A search among crystals that contain tungsten for a given minimum optical phonon frequency

The task is to find, among 9 crystals that contain tungsten, one with a minimum optical phonon frequency of 498.5 cm⁻¹ ± 0.3 cm⁻¹. Candidates are calculated one by one with r2SCAN+D3(BJ) in VASP.

The mean nearest-neighbour distance of each candidate is known from earlier calculations. The table lists it.

```
candidate,mean nearest-neighbour distance (Å)
WO2 (R3m),2.04
W2Mo2Se3S5 (P3m1),2.44
W2MoS6 (P3m1),2.40
WMoS4 (P-6m2),2.40
WSe2 (P6_3/mmc),2.53
WSeS (P6_3mc),2.45
W2Te2SeS (P3m1),2.56
WS2 (P6_3/mmc),2.41
WTeSe (P-3m1),2.60
```

Among crystals that contain tungsten, those with a larger mean nearest-neighbour distance mostly have a lower minimum optical phonon frequency. Earlier results show this. The search uses it.

The first candidate is W2Te2SeS. Its minimum optical phonon frequency comes out at 22.7 cm⁻¹. The result lies below the target. Next is WO2, with a smaller mean nearest-neighbour distance of 2.04 Å. It gives 498.5 cm⁻¹. This crystal is the one sought. No further candidates need checking.